**Search among crystals of space group Cm for a target band gap**

To identify a crystal with a band gap of 1.546 eV (tolerance 0.090 eV) among 13 crystals of space group Cm, candidates were calculated sequentially with WC in GPAW. All calculations used geometries relaxed beforehand with r2SCAN. For all candidates the mean atomic mass is available in advance:

| candidate | mean atomic mass (u) |
|---|---|
| Mg2ZnCdTe4 | 92.1 |
| CuCNO | 26.4 |
| Hg2SeS | 128.1 |
| HfAl2MoO8 | 38.0 |
| ZrCu | 77.4 |
| TaNb3P4 | 72.9 |
| PtW2Si3 | 107.8 |
| AlInS3 | 47.6 |
| GaAlN2 | 31.2 |
| Si4PbC5 | 38.0 |
| Cd6HgTe6Se | 122.8 |
| Al5Ga3As4P4 | 48.0 |
| Al6AsN5 | 25.6 |

Earlier results for crystals of space group Cm show that those with a higher mean atomic mass mostly have a smaller band gap. This guides the choice of candidates. The search starts with CuCNO, which gives 2.305 eV. Since the value is above the target, Al5Ga3As4P4 is chosen next for its higher mean atomic mass of 48.0 u. It yields 0.389 eV. Since the value is below the target, GaAlN2 is chosen next for its lower mean atomic mass of 31.2 u. It yields 2.979 eV. Above target. Next is AlInS3, with a higher mean atomic mass (47.6 u). Result: 1.352 eV. Below target. Next is HfAl2MoO8, with a lower mean atomic mass (38.0 u). Result: 1.502 eV. This meets the target of 1.546 eV, so the search ends with this crystal after five runs.